At which biaxial strain in the (001) plane does the band gap of ScSbTe2Se (P2_1/m) reach 0.95 eV, within 0.01 eV? We answer this with r2SCAN+D3(BJ) calculations in VASP. Calculations are available only at -4.5, -3, -1.5 and 0 %.

The first run, at 0 %, gives 1.00 eV. The opening run at an extreme setting came out too high, which leaves settings on one side only. At −3 %, the value is 0.95 eV. This satisfies the tolerance, and the search is complete after two runs.